Candidates among crystals of space group Pmmm for a chosen mean nearest-neighbour distance

The search covers 10 crystals of space group Pmmm, and ends when a candidate with a mean nearest-neighbour distance of 2.554 Å, within 0.030 Å, is found. Each r2SCAN calculation is done in GPAW 26.7.0. The table below gives the known mean atomic mass of every candidate.

```
candidate      mean atomic mass (u)
Ge3SnTe4                     105.88
Al3Co2CuW2                    78.75
Al4NiCu2Ag                    50.20
HfTi2NbO8                     41.26
Mg3CdTe2Se2                   74.81
Ta2SiGe                      115.65
NaLi3H4                        5.98
Ta3NbRu4                     130.00
AlCuIr                        94.25
Ti2TaNbCu2Ru2                 87.35
```

The choice is guided by earlier results for crystals of space group Pmmm: in these, the mean nearest-neighbour distance is mostly larger where the mean atomic mass is higher.

The search starts with NaLi3H4, which gives 2.063 Å.

Too low, so Mg3CdTe2Se2 is chosen next for its higher mean atomic mass of 74.81 u. Its result is 2.864 Å.

The last two results, joined by a straight line, reach the target at a mean atomic mass of approximately 48.17 u. The next candidate is therefore Al4NiCu2Ag (50.20 u), giving 2.557 Å.

That matches the target of 2.554 Å, and the search stops after three runs.